The question is which of 9 crystals of space group R-3m has a maximum atomic spin moment of 0.711 μB, within 0.080 μB. To answer it, the maximum atomic spin moment is calculated with WC in SIESTA, one candidate after the other. These calculations start from structures that had already been relaxed with PBEsol.

Below, the density of states near the Fermi level of each candidate is given as found in earlier calculations.

```
candidate,DOS within 0.2 eV of the Fermi level (states/eV per atom)
FeCu,0.8
FePt,0.8
Ta4CrC5,0.3
Co3Pd,1.1
Ru6GeSn,1.1
Ni3Pd,1.6
CoNi,1.1
HfVO4,0.5
Fe3Pd,0.9
```

Within crystals of space group R-3m, those with a higher density of states near the Fermi level have mostly shown a smaller maximum atomic spin moment in earlier results, and this guides the search.

For Co3Pd, the first candidate, the calculated maximum atomic spin moment is 1.753 μB.

To bring the value down, the search moves to a higher density of states near the Fermi level. With 1.6 states/eV per atom, Ni3Pd is chosen, and it gives 0.713 μB.

This is the crystal that was sought, and no further candidates need to be checked.